**Finding a crystal with a wanted Fermi velocity among crystals of space group P-6m2 that contain nitrogen**

Sought: a crystal among 12 crystals of space group P-6m2 that contain nitrogen with a Fermi velocity of 4.562 ×10⁵ m/s, to within 0.200 ×10⁵ m/s. Calculations use LAK in VASP, one candidate after another. Before these calculations, all structures had been relaxed with PBE.

Known for all candidates is the mean atomic mass, listed here:

```
candidate,mean atomic mass (u)
HfTiN2,63.6
NbCrN2,43.2
NbMoN2,54.2
HfMoN2,75.6
HfNbN2,74.9
ZrHfN2,74.4
ZrTiN2,41.8
TaNbN2,75.5
ZrMoN2,53.8
HfWN2,97.6
HfVN2,64.4
ZrCrN2,42.8
```

Earlier results for crystals of space group P-6m2 that contain nitrogen link mean atomic mass and Fermi velocity: where the mean atomic mass is higher, the Fermi velocity is mostly higher. This rule guides the search.

The search starts with ZrTiN2, which gives 3.021 ×10⁵ m/s.

Too low, so the search moves to a higher mean atomic mass. NbMoN2, at 54.2 u, gives 4.614 ×10⁵ m/s.

This crystal is the one that was looked for, so the search ends here.